Target: a change in volume per atom of 2.701 %, within 0.200 %, among 12 point defects in crystals that contain sulfur. Candidates are computed one by one using PBE+D3(BJ) in VASP. Each candidate's distance to the site's neighbours, from earlier calculations:

| candidate | crystal structure | defect | mean distance to neighbours (Å) |
|---|---|---|---|
| Mo2SeS3 | Pmn2_1 | 12.5% Fe | 2.33 |
| Mo4SeS7 | P3m1 | 14.3% As | 2.62 |
| VS2 | CdI2 type | Te-doped, cell of 27 atoms | 2.67 |
| Hg3TeS2 | C2 | As-doped, cell of 24 atoms | 2.54 |
| NbMo3S8 | Pmm2 | Sb-doped, cell of 24 atoms | 2.83 |
| GaIn3Se3S | P3m1 | Sn-doped, −1.6% biaxial strain in the (0001) plane, cell of 32 atoms | 2.73 |
| W4TeS7 | P3m1 | Sc-doped, cell of 36 atoms | 2.52 |
| VMoS4 | P-6m2 | Br-doped, cell of 24 atoms | 2.54 |
| WMoTeS3 | P3m1 | Bi-doped, cell of 36 atoms | 2.90 |
| PtSeS | P-3m1 | P-doped, cell of 24 atoms | 2.42 |
| MoTeS | P6_3mc | 25% N | 2.05 |
| VMo3Te2S6 | P3m1 | Br-doped, cell of 36 atoms | 2.63 |

Earlier results for point defects in crystals that contain sulfur show that those with a larger distance to the site's neighbours mostly have a larger change in volume per atom, which guides the choice. The search begins with Sc-doped W4TeS7, at 1.464 %. Too low. Next is Br-doped VMo3Te2S6, with the larger distance to the site's neighbours of 2.63 Å, giving 0.744 %. Contrary to the rule of thumb, Br-doped VMo3Te2S6 moved the result away from the target. The distance to the site's neighbours alone does not decide, and the search continues. Since the value is too low, we pick Sb-doped NbMo3S8 with its larger distance to the site's neighbours (2.83 Å) and obtain 2.477 %. The last two results, joined by a straight line, suggest a distance to the site's neighbours of roughly 2.86 Å. The remaining candidate nearest to it, Bi-doped WMoTeS3 at 2.90 Å, yields 2.808 %. This lies close enough to the target of 2.701 %, which makes this crystal the answer.